We have 13 crystals of space group Imma. We want one with a shear modulus of 50 GPa, give or take 3 GPa. Each candidate is calculated in turn with MACE-MPA-0 in MACE 0.3.16.

The volume per atom of every candidate is known from earlier calculations. Here they are.

```
candidate  volume per atom (Å³)
TaAlCu                   14.443
MgCoGeO4                 10.811
TiSnS4                   22.179
ZrSnS4                   24.258
Cd2SnO4                  14.553
LaMnCu                   18.918
MgZnGeO4                 10.981
MnCdGeO4                 12.657
LuGaGe                   19.684
HfSnS4                   23.937
NiIr                     12.951
Sr3SiO                   25.583
MgScGaO4                 11.528
```

Among crystals of space group Imma, a larger volume per atom mostly goes with a lower shear modulus. Earlier results show this. It guides which candidate to try next. The search begins with LuGaGe, which gives 14 GPa. The last result is too low. So the next candidate has a smaller volume per atom: Cd2SnO4, at 14.553 Å³. It gives 39 GPa. Linear estimate from the last two results: volume per atom about 12.295 Å³. Closest remaining candidate MnCdGeO4 (12.657 Å³) gives 50 GPa. This crystal is the one sought. The search took three runs.